Problem: at which pressure does the electronic permittivity of ZnCO3 (R-3c) reach 3.507, within 0.005? I answer this with PBEsol calculations in VASP 6.6.1. I can only carry out calculations at 0, 5, 10, 15 and 20 GPa and at no other setting.

I start at 0 GPa, which gives 3.486. Starting from the extreme setting gave a value that is too low, so I move inward to 10 GPa. The result is 3.536. The straight line through the last two runs crosses the target at about 4.2 GPa. I therefore calculate at 5 GPa, the nearest setting, which yields 3.510. That is close enough to the target of 3.507, and I stop.